# Control of density in Ga2AgAsSe2 (I-4m2) by share of Se replaced by S

Calculations with PBEsol in VASP 6.6.1 are used to find the share of Se replaced by S that brings the density of Ga2AgAsSe2 (I-4m2) to 5.57 g/cm³ within 0.03 g/cm³. Only the following settings can be evaluated: 0, 25, 50, 75 and 100 %.

An initial run is made at 75 % and gives 5.13 g/cm³. The value is too low, and one run alone does not indicate the direction of change. A second run at 50 % gives 5.29 g/cm³.

A straight line through the last two runs reaches the target at about 6 %. The nearest available setting is 0 %, which gives 5.57 g/cm³. This meets the tolerance, and the search is complete after three runs.